Screening crystals of space group P-3m1 for a target formation energy

Which of the 12 crystals of space group P-3m1 has a formation energy of -1.72 eV/atom, to within 0.10 eV/atom? The formation energy is calculated for one candidate at a time with SevenNet-0 in SevenNet 0.13.0. Each candidate's mean nearest-neighbour distance has already been calculated. The values are summarised in the table below.

| candidate | mean nearest-neighbour distance (Å) |
|---|---|
| LaSc2BiO6 | 2.15 |
| ZrZn2Cu3 | 2.54 |
| Sr3Hf2TaO9 | 2.21 |
| ZnNiTe2 | 2.68 |
| Ca2PbF6 | 2.39 |
| BaSr2Ti3O9 | 2.14 |
| TaWN2 | 2.21 |
| Al3Co2Rh | 2.48 |
| Ti2NbN3 | 2.15 |
| IrMo | 2.72 |
| Li5Al4 | 2.74 |
| Mo4BP2C | 2.26 |

Earlier results for crystals of space group P-3m1 show that those with a larger mean nearest-neighbour distance mostly have a higher formation energy, and this guides the choice of the next candidate. For the first candidate, IrMo, the result is -0.07 eV/atom. Since the value is too high, Ca2PbF6 is tried next because of its smaller mean nearest-neighbour distance of 2.39 Å. Its result is -3.37 eV/atom. Drawing a straight line through the two most recent results points to a mean nearest-neighbour distance near 2.56 Å. We therefore try ZrZn2Cu3 (2.54 Å) and obtain -0.16 eV/atom. The last two results, joined by a straight line, indicate a mean nearest-neighbour distance of around 2.47 Å. The closest candidate still available is Al3Co2Rh (2.48 Å). Its result is -0.77 eV/atom. The search ends here without a match. On the basis of the results so far and the rule guiding the search, the wanted crystal should have a mean nearest-neighbour distance between 2.39 Å and 2.48 Å, but none of the candidates not yet calculated falls in that range. The closest result was that of Al3Co2Rh, at -0.77 eV/atom.